Which of 12 crystals of space group Cm has a mean nearest-neighbour distance of 2.331 Å, within 0.040 Å? We calculate the mean nearest-neighbour distance one candidate at a time with LDA in GPAW 26.7.0.

The table below lists the known mean atomic mass of each candidate.

```
candidate,mean atomic mass (u)
AlGaIn2B2As6,66.5
Mg6Sb3As,58.6
ZrHfTi2N4,52.7
Si5Ge3Sn4,69.4
Al4AsP3,34.5
SiGe18Sn,72.7
Zn4Se3S,66.3
Sc4ZrHfSi2O14,33.2
GaB3AsN3,27.4
AlGa2InSb4,96.0
LiMg2Sn,43.6
Cd4TeSe3,101.8
```

For crystals of space group Cm, earlier results link a higher mean atomic mass mostly to a larger mean nearest-neighbour distance. We pick candidates with this in mind.

The first candidate is LiMg2Sn, and its mean nearest-neighbour distance comes out as 2.965 Å. The value lies above the target, so the next candidate has a lower mean atomic mass: GaB3AsN3 at 27.4 u, giving 1.559 Å. A linear estimate from the last two results suggests a mean atomic mass of roughly 36.3 u. The closest remaining candidate is Al4AsP3 (34.5 u), which yields 2.362 Å. The result satisfies the target 2.331 Å, so the search ends here. It takes three runs.